The question here is which biaxial strain in the (111) plane brings the minimum direct gap of BaF2 (fluorite) to 7.06 eV within 0.01 eV. It is answered with WC calculations in Quantum ESPRESSO. The choice is limited to -3, -2, -1 and 0 %, because runs were possible only at these settings.

We start at 0 %, which gives 6.97 eV.

With the first run at the limit of the range and its value too low, only the settings on the far side were left to try. -2 % came next and gave 7.06 eV.

The difference from the target is within the tolerance, and the search was complete after two runs.